Calculations with PBEsol (Quantum ESPRESSO) were used to establish which share of In replaced by Al brings the shear modulus of InP (zinc blende) to 38.0 GPa, with a tolerance of 0.7 GPa. Only the settings 0, 25, 50, 75 and 100 % were accessible in the calculations.

A value of 35.0 GPa is obtained in the first run, at 25 %. Because the value is too low and one point alone gives no direction, the next run is placed at 0 %. It yields 32.4 GPa. A linear estimate from the last two points puts the target near 54 %, so the next run is at 50 %, the closest available setting. It yields 38.1 GPa. This lies within the tolerance, so the search ends here.

The table below collects every run from the preceding text, in the order of execution.

| share replaced (%) | shear modulus (GPa) |
|---|---|
| 25 | 35.0 |
| 0 | 32.4 |
| 50 | 38.1 |